Task: find which of 11 crystals that contain sulfur has an effective hole mass of 0.633 mₑ within 0.020 mₑ, calculating the effective hole mass with PBE+D3(BJ) in ABINIT for one candidate at a time.

Each candidate's band gap, taken from earlier calculations, is listed below.

| candidate | structure | band gap (eV) |
|---|---|---|
| MgAl2S4 | R-3m | 2.04 |
| AlInS3 | Cm | 1.09 |
| Al3Ga5S8 | P3m1 | 1.20 |
| BiSbTe2S | R3m | 0.54 |
| Ga4Te2SeS | Cm | 0.54 |
| CdSiCS | P3m1 | 0.58 |
| Ga4TeSe2S | R3m | 0.37 |
| BeS | wurtzite | 3.57 |
| In4Te2SeS | Cm | 0.33 |
| Ga3InS4 | P3m1 | 1.27 |
| SnSeS | P-3m1 | 0.73 |

The choice is guided by earlier results for crystals that contain sulfur: a larger band gap mostly means a larger effective hole mass.

1. SnSeS comes first and yields 0.746 mₑ.
2. To come down, the search turns to a smaller band gap: In4Te2SeS (band gap 0.33 eV) yields 0.129 mₑ.
3. Linear estimate from the last two results: band gap about 0.66 eV. Closest remaining: CdSiCS at 0.58 eV, result 0.434 mₑ.

After three runs, the search ends without a match for 0.633 mₑ. By the results and the guiding rule, the band gap should fall between 0.58 eV and 0.73 eV. No untried candidate has a band gap there. The nearest result was that of SnSeS, at 0.746 mₑ.